This search looks for the biaxial strain in the (010) plane that brings the maximum zone-centre phonon frequency without LO shift of Zn3HgS4 (Pm) to 334 cm⁻¹, to within 1 cm⁻¹, using r2SCAN calculations in the unnamed plane-wave code. The workflow accepts 0, +1, +2 and +3 % as settings and no others.

The first run, at +3 %, gives 322 cm⁻¹.

Only settings on one side of the first run remain, since that run sat at the end of the range and fell below the target. Running +2 % gives 329 cm⁻¹.

From the last two runs, a linear estimate places the target at about +1.3 %. At +1 %, the nearest setting available, the result is 335 cm⁻¹.

The result matches the target 334 cm⁻¹ within the tolerance, so no further runs are needed.